Choosing among films with (100) faces that contain antimony by their ionisation energies

The task is to find, among 15 films with (100) faces that contain antimony, one whose ionisation energy is 3.34 eV to within 0.03 eV. Each candidate is calculated separately with r2SCAN in GPAW 26.7.0. Earlier calculations give the band gap of each candidate, as listed in the table below.

| candidate | crystal structure | film | band gap (eV) |
|---|---|---|---|
| Al2GaSbAs2(100) | I-4m2 | 4.2 Å | 1.507 |
| MgSb2O6(100) | P4_2/mnm | 9.5 Å | 2.382 |
| AlIn2SbAs2(100) | Imm2 | 4.3 Å | 1.627 |
| AlIn2Sb3(100) | I-4m2 | 6.8 Å | 0.345 |
| KCdSb(100) | P4/nmm | 14.4 Å | 0.673 |
| Al2GaSb2As(100) | Imm2 | 10.7 Å | 0.970 |
| In3SbAs2(100) | I-4m2 | 6.6 Å | 0.495 |
| In3Sb2As(100) | I-4m2 | 9.0 Å | 0.878 |
| Ga3In2Sb5(100) | Imm2 | 4.4 Å | 1.255 |
| AlGa2SbAs2(100) | I-4m2 | 8.2 Å | 1.065 |
| In5Sb3P2(100) | Imm2 | 6.6 Å | 0.614 |
| AlGa4Sb5(100) | Imm2 | 6.6 Å | 0.288 |
| Li2InSbSe4(100) | I-4m2 | 5.6 Å | 0.938 |
| Al4GaSb5(100) | Imm2 | 8.7 Å | 1.019 |
| CdSb2(100) | Pna2_1 | 22.7 Å | 1.042 |

Among films with (100) faces that contain antimony, a larger band gap mostly goes with a higher ionisation energy, according to earlier results. We use this to choose the next candidate.

For the first candidate, AlIn2SbAs2(100), the calculation gives 5.33 eV. This is too high, so the next candidate should have a smaller band gap: KCdSb(100), with 0.673 eV. It gives 3.34 eV. The search is therefore complete after two runs, and this crystal is the answer.